Finding the biaxial strain in the (010) plane that gives Al3Ga3AsN5 (Cm) a chosen volume per atom

This section follows a search for the biaxial strain in the (010) plane at which the volume per atom of Al3Ga3AsN5 (Cm) equals 12.954 Å³ within 0.030 Å³, using PET-OMat-S in UPET. The calculations can only be run at the following settings: -2, -1, 0, +1 and +2 %.

The first run, at -1 %, gives 12.596 Å³. As stretching a crystal usually gives it more volume, and the present value is too low, the search moves towards 0 %. With this setting we obtain 12.762 Å³.

A linear estimate based on the last two runs places the target at roughly +1.2 %. At +1 %, the closest setting we can use, the result is 12.937 Å³. The result therefore meets the target of 12.954 Å³ within the tolerance, and we end the search.